One candidate at a time, PET-MAD-S 1.6 calculations in UPET give the shear modulus of 11 crystals of space group Cm that contain phosphorus, until one reaches 37.88 GPa within 3.00 GPa. For each candidate, the volume per atom is already known from earlier calculations:

```
candidate,volume per atom (Å³)
AlIn2AsP2,24.65
Al6GaInAs2P6,21.67
WMoAs2P2,16.05
WMoP3N,13.46
Al3GaBi2SbP,28.11
Al4As3P,22.31
GaB3P4,13.52
In3BAs2P2,22.79
AlGaInP3,22.01
Ga3SbAsP,23.72
In6Sb3As2P,31.05
```

The choice of candidate follows a trend from earlier results for crystals of space group Cm that contain phosphorus: where the volume per atom is larger, the shear modulus is mostly lower.

Calculation of Al4As3P comes first and gives 41.69 GPa.

Too high. The next candidate, Ga3SbAsP, has a larger volume per atom of 23.72 Å³ and gives 39.28 GPa.

The search ends with Ga3SbAsP, whose result of 39.28 GPa meets the target.